Searching crystals of four elements for a target mean nearest-neighbour distance

Which of 10 crystals of four elements had a mean nearest-neighbour distance of 2.455 Å, within 0.030 Å? To find out, we calculated the mean nearest-neighbour distance of one candidate at a time, using PBE in CP2K. The table below lists the mean atomic mass of each candidate, which was already known before the search.

\begin{tabular}{lr}
\hline
candidate & mean atomic mass (u) \\
\hline
NaLaHf2O6 (P4/mmm) & 61 \\
Zr2TiNbSi4 (Pmm2) & 54 \\
YSc4Al3N8 (Pm) & 29 \\
Si2GeSnO8 (P1) & 31 \\
Ca2HfSnO6 (Amm2) & 47 \\
ReMoSbS2 (Pm) & 94 \\
TiNbSn2O6 (P4/mmm) & 47 \\
ScAl2BN4 (P-42m) & 21 \\
SiGeSn2O8 (Cmm2) & 39 \\
YPd3I2N2 (Cc) & 86 \\
\hline
\end{tabular}

Our choice was guided by earlier results for crystals of four elements. In those, a higher mean atomic mass had mostly come with a larger mean nearest-neighbour distance.

The search started with YPd3I2N2. The calculation gave 2.223 Å. This was too low, so next we chose a crystal with a higher mean atomic mass: ReMoSbS2, whose mean atomic mass is 94 u. It gave 2.448 Å. With 2.448 Å, ReMoSbS2 reached the target, so we stopped after two runs.